There are 11 crystals that contain aluminium to choose from, and the target is a minimum direct gap of 1.874 eV, within 0.090 eV. Each candidate gets its own revPBE calculation in SIESTA.

The table below lists the volume per atom of each candidate, taken from earlier calculations.

| candidate | structure | volume per atom (Å³) |
|---|---|---|
| Al5Sb3As2 | I-4m2 | 28.154 |
| ScAlN2 | P3m1 | 12.755 |
| GaAlP2 | P-4m2 | 21.410 |
| La2YAlO6 | Amm2 | 14.781 |
| AlIn3N4 | P-43m | 14.949 |
| GaAlN2 | R-3m | 9.300 |
| Al3Sb2As | Imm2 | 28.413 |
| Al2SbAs | P-4m2 | 27.323 |
| MgAl2C2 | P-3m1 | 11.825 |
| Al2AsP | P3m1 | 22.621 |
| AlGaIn2O6 | R3 | 11.307 |

Guided by earlier results for crystals that contain aluminium, the search relies on the finding that those with a larger volume per atom mostly show a smaller minimum direct gap.

Starting with Al2SbAs, the calculation gives 0.790 eV. Since the value is below the target, GaAlP2 follows, its volume per atom of 21.410 Å³ being smaller. It returns 1.824 eV. This crystal fits, and the search ends here.